# Crystals that contain silicon: finding a crystal by its longitudinal speed of sound

The question: which of 12 crystals that contain silicon has a longitudinal speed of sound of 3.5 km/s, within 0.1 km/s? The longitudinal speed of sound is calculated with PET-MAD-S 1.6 in UPET, for one candidate at a time.

Earlier calculations give the mean nearest-neighbour distance of each candidate. They are listed below.

```
candidate,structure,mean nearest-neighbour distance (Å)
W2MoSi5Ge,Fmm2,2.5888
SiC3N4,Pm,1.4934
Ti4Si3Ge,P2/m,2.6037
HfMoSiN,R3m,2.2733
SiSn7,P-43m,2.7223
Li4La4Si5Ge,Cm,2.7150
Zr3Nb5Si8,Pm,2.5224
Ti2V2Si3Ge,Pm,2.4543
TiVSi2Ge2,F222,2.5381
Ti3W2Si3,P6_3/mcm,2.5403
NbVSiC,R3m,2.2188
HfW2MoSi5,Cm,2.5632
```

Earlier work on crystals that contain silicon helps here. In those crystals, the longitudinal speed of sound mostly falls as the mean nearest-neighbour distance rises. So we pick candidates accordingly.

1. W2MoSi5Ge comes first. Its longitudinal speed of sound is 6.7 km/s.
2. Too high. The next candidate should have a larger mean nearest-neighbour distance. We take SiSn7 (2.7223 Å), which gives 3.6 km/s.

That is the crystal we wanted. It took two runs.